Candidates: 11 films with (110) faces. Target ionisation energy 7.91 eV ± 0.10 eV. One calculation per candidate, PBE0@PBE, GPAW 26.7.0. Before the runs, all structures had been relaxed with PBEsol.

Band gap for each candidate, from earlier calculations:

```
candidate       crystal structure                     film  band gap (eV)
BaZnF4(110)                Cmc2_1                   12.1 Å          7.769
ZnTe(110)             zinc blende                   13.0 Å          3.287
Al7Sb2As5(110)                  –  14 Å, Sb at the surface          1.491
GaAlN2(110)                P4/mmm                   18.6 Å          2.705
In2Si2O7(110)                C2/m                   15.6 Å          4.914
BN(110)               zinc blende                    5.1 Å          4.733
GaP(110)              zinc blende                    5.8 Å          1.651
PtSnS4(110)                  Imma                    5.1 Å          1.630
In2AsN(110)                     –    9 Å, N at the surface          0.657
SiS2(110)                   I-42d                   11.4 Å          4.268
ZnGeP2(110)                 I-42d                    3.8 Å          2.734
```

For films with (110) faces, earlier results give a trend: where the band gap is larger, the ionisation energy is mostly higher. The choice of candidates follows this.

1. Start with PtSnS4(110): 6.64 eV.
2. Below target, so larger band gap next: ZnTe(110), band gap 3.287 eV, gives 6.03 eV.
3. Away from the target with ZnTe(110), contrary to what band gap suggested. Continuing the search. To bring the result up, In2Si2O7(110) is calculated next, with a larger band gap of 4.914 eV. It gives 9.06 eV.
4. A line through the last two points gives band gap near 4.296 eV. SiS2(110), at 4.268 eV, is nearest. Result 7.87 eV.

Accepted as the crystal looked for. Total: four runs.